## Target lattice parameter b of Ni2Rh3Ru (C2/m) and the share of Rh replaced by Pt that yields it

This section determines the share of Rh replaced by Pt that gives Ni2Rh3Ru (C2/m) a lattice parameter b of 8.077 Å, within 0.007 Å, from SevenNet-0 calculations in SevenNet 0.13.0. The available settings are limited to 0, 33.3, 66.7 and 100 %.

At 33.3 %, the first calculation yields 7.956 Å. The value falls short of the target. To find the direction, we run a second calculation at 66.7 %, which gives 7.985 Å. The last step went the right way but not far enough, so we continue to 100 %. This gives 8.072 Å. This value is within the tolerance, which ends the search.